This section looks for the biaxial strain in the (001) plane at which SnCO4 (Cc) has a minimum direct gap of 4.23 eV. A deviation of 0.01 eV is allowed. The calculations use HSE06@PBE in GPAW. The atomic positions and cells were relaxed with PBEsol beforehand. Runs are possible only at the following settings: -2, -1, 0, +1 and +2 %.

A first run is made at 0 %. It gives 4.28 eV. So far the value is too high. A single run cannot show the direction. The next run is at +2 %. It gives 4.19 eV. The last two runs define a straight line. This line reaches the target at roughly +1.1 %. The run at the nearest setting, +1 %, gives 4.23 eV. The result matches 4.23 eV within the tolerance. So the search stops after three runs.